For Rb2SrPbBr6 (P2_1/c), I need the strain along [100] under uniaxial stress that brings the mean nearest-neighbour distance to 3.134 Å, within 0.001 Å. The runs use PET-OMat-S in UPET. I can only run the calculation at -3.6, -2.4, -1.2 and 0 %.

I begin with -2.4 % and get 3.126 Å. I need to correct a value that is too low. Given that stretching a crystal usually moves its atoms apart, the setting to try is 0 %. It yields 3.142 Å. Drawing a straight line through the last two results, I expect the target at about -1.2 %. At -1.2 %, the nearest setting, the result is 3.134 Å. That is within the tolerance, so I stop here.